Band gap among crystals that contain aluminium

Which of 15 crystals that contain aluminium has a band gap of 3.01 eV, within a tolerance of 0.08 eV? To answer this, the band gap is computed for each candidate in turn with r2SCAN+D3(BJ) in GPAW 26.7.0. Structural relaxation preceded these calculations and was performed with PBEsol.

For all candidates, the mean atomic mass is available beforehand and appears in the table that follows.

| candidate | mean atomic mass (u) |
|---|---|
| AlAs (Cmcm) | 51 |
| Al3AsP2 (P3m1) | 36 |
| AlGa2BN4 (Amm2) | 29 |
| AlCuSn (I4mm) | 70 |
| AlGaSbAs (Cm) | 73 |
| Al2In2AsP3 (Pm) | 56 |
| AlGaIn2Se6 (P-6m2) | 80 |
| BaAlGeH (P3m1) | 59 |
| Al2GaAs3 (I-4m2) | 58 |
| GaAlP2 (Cm) | 40 |
| Al4GaAs5 (Imm2) | 55 |
| Al2Cu2Ag2Au3 (P3m1) | 110 |
| AlGa3InAs5 (Imm2) | 73 |
| AlGa7As5P3 (Cm) | 61 |
| AlGaIn2N4 (P3m1) | 48 |

Prior results for crystals that contain aluminium suggest that the band gap is mostly smaller where the mean atomic mass is higher, and the search makes use of this relation.

Starting with AlGaIn2N4, the calculated band gap amounts to 1.02 eV. Because this value is below the target, the next calculation concerns AlGa2BN4, whose mean atomic mass is lower, at 29 u. It returns 3.06 eV. The result matches the target of 3.01 eV, so this crystal is the one sought, found after two runs.